The aim is to find the biaxial strain in the (100) plane that brings the density of TaNbAsP (Imm2) to 9.668 g/cm³, with a tolerance of 0.020 g/cm³. Runs were done with PET-MAD-S 1.6 in UPET 0.3.1. Only a fixed set of settings can be used for the runs, namely -2.4, -1.6, -0.8 and 0 %.

The initial run was done at 0 % and yields 9.450 g/cm³. The value so far is too low. Since stretching a crystal usually lowers its density, the next run uses -0.8 %, which gives 9.543 g/cm³. A straight line through the last two runs reaches the target at about -1.88 %. The nearest available setting is -1.6 %, which gives 9.634 g/cm³. The last step went the right way but not far enough, so -2.4 % is tried next. It gives 9.728 g/cm³. Between the adjacent settings -2.4 % and -1.6 %, the result passes through the target of 9.668 g/cm³, but both values miss it by more than the tolerance. The best available setting is therefore -1.6 %, with 9.634 g/cm³. A linear estimate puts the crossing at about -1.89 %.